### The band gap of AlAgSe2 (I-42d) as a function of pressure: locating a target value

Aim of this experiment: find the pressure that brings the band gap of AlAgSe2 (I-42d) to 2.79 eV (tolerance 0.01 eV). Method: HISS+SOC, as implemented in the unnamed code. Structural relaxation was done beforehand, with r2SCAN. Keep in mind that calculations are possible at 0, 0.5, 1, 1.5 and 2 GPa and at no other settings.

We start at 0 GPa and obtain 2.73 eV. Because the opening run was made at an extreme setting and already gave a value that is too low, the search can only move in one direction. We continue with 0.5 GPa, which yields 2.76 eV. A straight line through the two latest points gives about 1.00 GPa. We run the nearest available setting, 1 GPa, and get 2.79 eV. The target is reached within the tolerance after three runs, and the search is complete.